### Finding a wanted elastic constant C11 among crystals of space group R3m

Which of 13 crystals of space group R3m has an elastic constant C11 of 64.3 GPa, within 10.0 GPa? To answer this, the elastic constant C11 is computed with MACE-MPA-0, using MACE 0.3.16, for one candidate at a time.

For each candidate, the volume per atom has already been calculated. These values are given in the table that follows.

```
candidate,volume per atom (Å³)
HfSi4C5,11.694
Mg3GaAu3Sb,20.892
MgCo4O5,12.336
InB4Sb5,21.170
Cd4Te2SeS,32.471
Al6GaBiAs6,24.532
Cu4GeP10,17.320
V2MnCoAs2,14.409
Ge9Pb,24.987
Ta2Co9Mo,11.964
Ge2Sn5C3,21.212
Mg4HgSe2S3,25.569
HfTaNb2C3,12.870
```

Among crystals of space group R3m, a larger volume per atom has mostly gone with a lower elastic constant C11 in earlier results, and the search makes use of this.

For the first candidate, HfTaNb2C3, the calculated elastic constant C11 is 451.9 GPa.

This is too high, so the next candidate should have a larger volume per atom: Cd4Te2SeS, with 32.471 Å³. It gives 59.7 GPa.

This crystal meets the target of 64.3 GPa within the tolerance, and the search ends after two runs.